Which of 11 films with (001) faces has an electron affinity of 3.524 eV, within 0.100 eV? The electron affinity is calculated for one candidate at a time, with LDA in SIESTA. All structures come from an earlier relaxation with r2SCAN. Below is the band gap of each candidate, taken from earlier calculations.

| candidate | crystal structure | film | band gap (eV) |
|---|---|---|---|
| Si3Sn(001) | Cmcm | 6.0 Å, H-capped | 1.391 |
| MgHf2O5(001) | Cmcm | 15.5 Å | 3.845 |
| Al4GeO8(001) | C2/m | 15.1 Å | 2.001 |
| Ge2SnO6(001) | C2/c | 10.6 Å | 1.069 |
| MgTe(001) | rock salt | 17.9 Å | 0.459 |
| In2O3(001) | C2/m | 19.8 Å | 0.612 |
| LiNbO3(001) | C2/c | 19.6 Å | 2.630 |
| KTcO4(001) | I4_1/a | 9.4 Å | 3.412 |
| TiO2(001) | rutile | 4.4 Å | 1.288 |
| Na3SbS4(001) | I-43m | 10.7 Å | 1.980 |
| YNbO4(001) | P2/c | 5.3 Å | 3.981 |

The choice is guided by earlier results. In films with (001) faces, a larger band gap mostly comes with a smaller electron affinity. We start with Na3SbS4(001). The result is 4.161 eV. The value is above the target. Next is LiNbO3(001), with a larger band gap of 2.630 eV. It gives 3.579 eV. It meets the tolerance. This crystal is the answer, found after two runs.